Finding the biaxial strain in the (0001) plane that gives CrFeO3 (R-3) the right volume per atom

Calculations with rigid-ion Morse in LAMMPS are used to track down the biaxial strain in the (0001) plane at which the volume per atom of CrFeO3 (R-3) comes to 9.882 Å³, allowing a margin of 0.020 Å³. Runs are available at -2, -1, 0, +1 and +2 % and at no other settings.

At 0 %, the opening run comes out at 9.668 Å³. So far the result is too low. Physics offers a guide here: stretching a crystal usually gives it more volume. Following that hint, the next run uses +1 % and yields 9.771 Å³. On a linear estimate, the target lies at about +2.1 %. The nearest setting that can be used is +2 %, and it gives 9.873 Å³. With that, the target of 9.882 Å³ is met within the tolerance, and three runs turned out to be enough.